Screening crystals of space group Amm2 for minimum direct gap

Among 15 crystals of space group Amm2, which has a minimum direct gap of 1.481 eV, within 0.100 eV? We calculate the minimum direct gap for one candidate after another with rVV10 in the unnamed code.

The table lists the formation energy of every candidate, taken from earlier calculations.

```
candidate  formation energy (eV/atom)
Ge2SeS                        -0.2996
GaInBN3                       -0.0029
AlB2N3                        -1.0004
B2AsN                          0.1215
Tl2ICl                        -0.9883
AlBN2                         -0.8836
WMoO6                         -2.1671
Sr2ZrHfO6                     -3.4989
AlB2As3                        0.3835
AlB2P3                         0.0489
ScB2N3                        -0.8820
AlGaBN3                       -0.6042
AlB2Sb3                        0.7577
ScGaBN3                       -0.5750
Sr2HfTiO6                     -3.4407
```

The choice is guided by a trend seen in earlier results for crystals of space group Amm2: a higher formation energy mostly comes with a smaller minimum direct gap.

The first run concerns AlB2As3 and gives 0.836 eV. This is too low, so a crystal with a lower formation energy is tried next: Ge2SeS, whose formation energy is -0.2996 eV/atom. It gives 0.883 eV. The result is below target, so a lower formation energy is called for. Tl2ICl has -0.9883 eV/atom and comes out at 1.532 eV. The condition is satisfied, and the search is complete after three runs.